I look for the share of Hf replaced by Si that gives HfO2 (rutile) a mean nearest-neighbour distance of 2.109 Å, within 0.020 Å. Method: MACE-MPA-0, run in MACE 0.3.16. The available settings are 0, 25, 50, 75 and 100 %, and nothing in between.

I start at 75 %. It gives 1.817 Å. The value is too low, and one run gives no direction. Second run at 100 %: 1.779 Å. Wrong direction. I go to the other side, 50 %. It gives 1.819 Å. The last step went the right way, only not far enough. At 0 % the result is 2.097 Å. This is within tolerance: 2.097 Å at 0 %, after four runs.